At which thickness of a film with (10-10) faces does the mean nearest-neighbour distance of PtTe2 (CdI2 type) equal 2.6483 Å, within 0.0020 Å? The question is answered by PBEsol calculations in GPAW. The admissible settings for a run are limited to 3.5, 7, 10.5 and 14 Å.

A first calculation at 7 Å gives a value of 2.6308 Å. This value is too low, and a single run does not show which way to go. A second run is therefore made at 3.5 Å, giving 2.6147 Å.

The direction of the last step was wrong. A run at 10.5 Å, on the opposite side, yields 2.6396 Å. The previous step fell short of the target in the correct direction. A run further on, at 14 Å, yields 2.6494 Å. This result lies within the tolerance, and the search ended.